Solving for the biaxial strain in the (001) plane at which InS (C2/m) reaches a target in-plane stress

Task: find the biaxial strain in the (001) plane that brings the in-plane stress of InS (C2/m) to 0.958 GPa. The result may deviate by 0.100 GPa. We compute with revPBE+D3(BJ) in CP2K 2026.2. Only the following settings can be computed: -1, -0.5, +0.5 and +1 %.

The search begins at -0.5 %. This gives -0.488 GPa. The value so far is too low. We know that more stretching needs more tensile stress. The next setting is therefore +0.5 %. It gives 0.516 GPa. A linear estimate puts the target at about +0.94 %. The closest setting we can use is +1 %. This yields 1.028 GPa. This is within the tolerance. The search ends.

Below is the complete list of runs, in the order in which they were done.

```
strain (%)  in-plane stress (GPa)
-0.5                       -0.488
0.5                         0.516
1                           1.028
```